Finding the share of Ge replaced by C that gives SiGe (zinc blende) the wanted volume per atom

The task is to find the share of Ge replaced by C at which the volume per atom of SiGe (zinc blende) reaches 10.7 Å³, within 0.6 Å³. We answer this with PET-MAD-S 1.6 calculations in UPET. Runs can only be done at the following settings: 0, 25, 50, 75 and 100 %.

At 75 %, our first calculation gives 12.5 Å³. Too high so far. To see which way the value moves, we try 50 % and get 15.0 Å³. A linear estimate from the last two runs points to about 93 %. We take 100 %, the closest available setting, and get 10.3 Å³. That is close enough to 10.7 Å³, and the search ends after three runs.